Which of the films with (101) faces has the wanted ionisation energy

Here the target is an ionisation energy of 4.628 eV, within 0.070 eV. There are 11 films with (101) faces to choose from. We work through them one at a time with PBE in GPAW 26.7.0. The calculations used structures already relaxed with a different method, PBEsol.

The table shows the band gap for every candidate, taken from earlier calculations.

| candidate | crystal structure | film | band gap (eV) |
|---|---|---|---|
| Bi2SeO2(101) | I4/mmm | 7.4 Å | 1.712 |
| InTlSe2(101) | I4/mcm | 5.2 Å | 1.431 |
| PtS(101) | P4_2/mmc | 12.1 Å | 0.403 |
| TeO2(101) | P4_32_12 | 8.1 Å | 2.337 |
| In2CdSe4(101) | I-42m | 10.4 Å | 1.070 |
| TiO2(101) | I4_1/amd | 10.5 Å | 2.562 |
| NaInTe2(101) | I4/mcm | 10.8 Å | 0.935 |
| ZnGa2S4(101) | I-42m | 18.6 Å | 1.953 |
| HfGeO4(101) | I4_1/a | 8.8 Å | 3.328 |
| GaTlTe2(101) | I4/mcm | 10.5 Å | 0.514 |
| Zr4HfO10(101) | I4/m | 8.5 Å | 3.795 |

Earlier results for films with (101) faces show a pattern. Those with a larger band gap mostly have a higher ionisation energy. This guides our choice.

First up is TeO2(101), with a result of 6.020 eV. Too high. The next candidate should have a smaller band gap. We take GaTlTe2(101) (0.514 eV), which gives 4.624 eV. This crystal meets the target of 4.628 eV. The search is complete.